Goal: pick, from 11 magnesium vacancies, a crystal with a defect formation energy of 2.937 eV within 0.300 eV. The defect formation energy comes from PBEsol runs in VASP 6.6.1, one candidate at a time.

We already know the outward shift of the neighbours of each candidate from earlier calculations, listed here.

```
candidate  crystal structure                                       defect  mean outward shift of neighbours (Å)
Li2Mg3Au               P-3m1  Mg vacancy (14-fold site), cell of 35 atoms                                 -0.20
Mg2SnO4               spinel                 Mg vacancy, cell of 27 atoms                                  0.16
Mg                       fcc                 Mg vacancy, cell of 35 atoms                                 -0.03
MgSnSb2                  R3m                 Mg vacancy, cell of 27 atoms                                 -0.55
CaMg3H8                 Immm   Mg vacancy (site 2 of 2), cell of 23 atoms                                 -0.15
Mg2NCl                  R-3m                 Mg vacancy, cell of 27 atoms                                  0.16
MgZn2O3                I-4m2                 Mg vacancy, cell of 29 atoms                                  0.20
Mg5TeS4                 R-3m   Mg vacancy (site 3 of 3), cell of 29 atoms                                  0.08
LaMgNi4                F-43m                 Mg vacancy, cell of 23 atoms                                  0.01
Mg3ZnS4                 Cmmm   Mg vacancy (site 2 of 2), cell of 31 atoms                                  0.05
Mg2Sc               P6_3/mmc                 Mg vacancy, cell of 23 atoms                                 -0.01
```

Earlier results for magnesium vacancies show that a larger outward shift of the neighbours mostly goes with a higher defect formation energy. This guides the choice of the next candidate. The search begins with the Mg vacancy in MgZn2O3. Its defect formation energy comes out at 8.197 eV. Too high. The next choice is the Mg vacancy in CaMg3H8, with a smaller outward shift of the neighbours of -0.15 Å, and it returns 3.084 eV. That value meets the target, which identifies this crystal and ends the search.